**A survey of films that contain aluminium for a chosen band gap**

Our goal is a band gap of 3.62 eV, within 0.10 eV, and the candidates are 12 films that contain aluminium. Each is calculated separately with PBE using VASP. Each candidate's mean nearest-neighbour distance is available from earlier calculations, and the table that follows sets these values side by side.

```
candidate,crystal structure,film,mean nearest-neighbour distance (Å)
AlGa2AsP2(11-20),P3m1,4.0 Å,2.3316
Al2CoRh(110),P4/mmm,4.2 Å,2.4742
AlGa2InAs4(11-20),R3m,10.3 Å,2.4961
Al6Co(010),Immm,7.5 Å,2.5095
Sc4AlInN6(010),Pmmn,9.4 Å,2.0389
TaAl3(100),I4/mmm,3.9 Å,2.6817
AlBAs2(110),C2/m,7.0 Å,2.0695
AlN(001),rock salt,12.2 Å,2.0251
AlInS3(10-10),R-3,3.7 Å,2.3477
Al3Sb2P(100),I-4m2,10.6 Å,2.5265
La2ScAlO6(11-20),R-3,8.4 Å,2.0111
Al2SbP(11-20),R3m,16.6 Å,2.4516
```

For films that contain aluminium, earlier results suggest that the mean nearest-neighbour distance and the band gap tend to move in opposite directions: a larger mean nearest-neighbour distance mostly comes with a smaller band gap. This guides the choice of candidates.

For the first candidate, Sc4AlInN6(010), the band gap is found to be 1.17 eV. Because the last value is too low, the next candidate should have a smaller mean nearest-neighbour distance. La2ScAlO6(11-20), at 2.0111 Å, is chosen and yields 3.65 eV. This is within the tolerance around the target of 3.62 eV, so the crystal sought has been found.